### Screening crystals that contain niobium for a target density of states near the Fermi level

Among 15 crystals that contain niobium, a crystal with a density of states near the Fermi level of 0.43 states/eV per atom, within 0.03 states/eV per atom, is sought. Each candidate is calculated in turn with TPSS using VASP 6.6.1. The calculations used structures previously relaxed with r2SCAN. The table below gives the known mean atomic mass of each candidate.

```
candidate,structure,mean atomic mass (u)
Nb3Mo,Cmcm,93.67
Hf2NbCN2,P-3m1,81.65
Sr2NbBiO6,P4/mmm,57.31
Nb2AsC,P6_3/mmc,68.19
NbMo,CsCl type,94.43
NbBrN,Pmn2_1,62.27
Ta2NbSi6,C222,69.26
Ta2Nb3N5,C2/m,71.07
NbNCl,Pmn2_1,47.45
ZrNbCN,R3m,52.54
NbW2Mo,P2/m,139.13
TaNbRu6,P4/mmm,110.03
Zr3NbGe2C2,Cmm2,66.98
TaNb3VN5,R3m,58.06
SrCaNb2O6,P4/mmm,40.95
```

Earlier results for crystals that contain niobium show that a higher mean atomic mass mostly comes with a higher density of states near the Fermi level. This trend guides the choice of candidates. The first candidate is TaNbRu6, with a calculated density of states near the Fermi level of 1.15 states/eV per atom. The value lies above the target, so SrCaNb2O6, whose mean atomic mass is lower at 40.95 u, is calculated next. It gives 0.25 states/eV per atom. Drawing a straight line through the two latest results gives a mean atomic mass of roughly 54.77 u. Among the candidates left, ZrNbCN (52.54 u) is closest and gives 0.34 states/eV per atom. The linear estimate from the last two results is a mean atomic mass of about 64.13 u. NbBrN, with 62.27 u, is the nearest remaining candidate. Its result is 0.44 states/eV per atom. This crystal therefore meets the criterion, and the search stops after four runs.